Sb4Te3S3 (C2/m): which biaxial strain in the (001) plane gives a strain normal to the plane of -0.6 %, to within 0.2 %? Calculations with PBE+D3(BJ) in the unnamed plane-wave code should answer this. Possible settings for the runs: -2, -1, +1 and +2 % only.

Began at -2 % and got 1.6 %. As the value is too high and a crystal that is stretched in a plane usually gets thinner across it, the search moves to +1 %. This gives -0.7 %. That meets the target of -0.6 % within tolerance. No further runs needed.